**AlIn6Sb7 (R3m): solving for the strain along [0001] under uniaxial stress at a wanted density**

For AlIn6Sb7 (R3m), I searched for the strain along [0001] under uniaxial stress that gives a density of 5.562 g/cm³ within 0.005 g/cm³, using PBEsol+D3 in SIESTA 5.4.2. Only -2, -1, 0, +1 and +2 % can be run, and nothing in between.

Starting at 0 % gives 5.522 g/cm³. The last value is too low, and stretching a crystal usually lowers its density. The next setting is therefore −2 %, with a result of 5.577 g/cm³. A straight-line estimate through the last two runs gives about −1.5 %. Running the nearest setting, −1 %, yields 5.550 g/cm³. Between −2 % and −1 % there is no other available setting, and the target, 5.562 g/cm³, lies between their results without either one being within the tolerance. −1 % comes closest with 5.550 g/cm³. Interpolating linearly gives roughly −1.4 % for the target.